The goal is a density of 5.910 g/cm³ for BaZrN2 (P4/nmm), within 0.007 g/cm³. We vary the strain along [001] under uniaxial stress and calculate with PET-OMAD-S in UPET. Calculations are available only at -1.5, 0, +1.5 and +3 %.

Run one uses 0 % and gives 5.966 g/cm³. The current result is too high. It is known that stretching a crystal usually lowers its density. The search therefore moves to +1.5 %, which gives 5.933 g/cm³. A linear estimate from the last two runs gives about +2.5 %. We run at +3 %, the closest setting, and obtain 5.898 g/cm³. Between the neighbouring settings +1.5 % and +3 %, the result passes through the target of 5.910 g/cm³. Neither setting is within the tolerance. The nearest result is 5.898 g/cm³ at +3 %. By linear interpolation, the target would be reached at about +2.5 %.

A full list of the runs, in order, is given below.

\begin{tabular}{lr}
\hline
strain (\%) & density (g/cm³) \\
\hline
0 & 5.966 \\
1.5 & 5.933 \\
3 & 5.898 \\
\hline
\end{tabular}